### Searching crystals of space group R-3m for a crystal with the mean nearest-neighbour distance I need

Out of 15 crystals of space group R-3m, which one has a mean nearest-neighbour distance of 2.2983 Å within 0.0400 Å? Candidates are calculated one at a time with LDA in CP2K to answer this.

The mean atomic mass is already known for every candidate and is listed below.

```
candidate    mean atomic mass (u)
AlBN2                       16.45
GaInP2                      61.62
GaInTe2                    109.94
MgGeN2                      31.24
Al2SbP                      51.67
NaTlO2                      64.84
VS2                         38.35
In2PN                       68.66
GeSb2Te2Se2                104.18
Mo4Se3                      88.67
SiSn                        73.40
Mg7Te6Se                    72.48
AgBiSe2                    118.70
NaLaTe2                    104.27
CaGe2                       61.78
```

The choice of candidates is guided by earlier results for crystals of space group R-3m, in which a higher mean atomic mass has mostly gone together with a larger mean nearest-neighbour distance. Starting with MgGeN2, the calculation gives 2.0606 Å. As the result lies below the target, the search continues with Al2SbP, where the mean atomic mass is higher at 51.67 u, and obtains 2.5965 Å. A linear estimate from the last two results points to a mean atomic mass of roughly 40.30 u. The nearest remaining crystal is VS2 (38.35 u), and its result is 2.3094 Å. That matches the target of 2.2983 Å, and the search ends after three runs.